# On the choice of pressure for a given density of B2PN (Amm2)

At what pressure does B2PN (Amm2) attain a density of 2.247 g/cm³, to within 0.010 g/cm³? Calculations with r2SCAN+D3(BJ) in the unnamed code are used to answer this. Calculations are available only at the following settings: 0, 1, 2 and 3 GPa.

A first calculation is made at 0 GPa and returns 2.207 g/cm³. So far the value is too low. It is known that pressure raises the density. The search therefore moves to 2 GPa, and the result is 2.341 g/cm³. A linear estimate from the two latest runs gives approximately 0.6 GPa. The nearest available setting is 1 GPa, where the result is 2.280 g/cm³. Although 2.247 g/cm³ lies between the results for 0 GPa and 1 GPa, which are adjacent among the available settings, neither result falls within the tolerance. Of the two, 1 GPa comes closest, with 2.280 g/cm³. Interpolating linearly gives an estimate of about 0.5 GPa.